# Determination of the biaxial strain in the (001) plane that sets the volume per atom of Zn2Hg2TeSeS2 (Pm)

This section determines the biaxial strain in the (001) plane for which Zn2Hg2TeSeS2 (Pm) has a volume per atom of 26.41 Å³, with a tolerance of 0.02 Å³. The calculations were done with VASP 6.6.1 at the PBE level. Calculations are available only at the following settings: -1.5, -1, -0.5 and 0 %.

At 0 %, the calculated value is 26.69 Å³. Stretching a crystal usually gives it more volume, and the value so far is too high. The next run accordingly uses -0.5 % and yields 26.55 Å³. A straight line through the last two points meets the target at about -1.00 %, so the next run is at -1 %, the nearest available setting. It gives 26.41 Å³. The result is within the tolerance, so no further runs are needed. Total: three runs.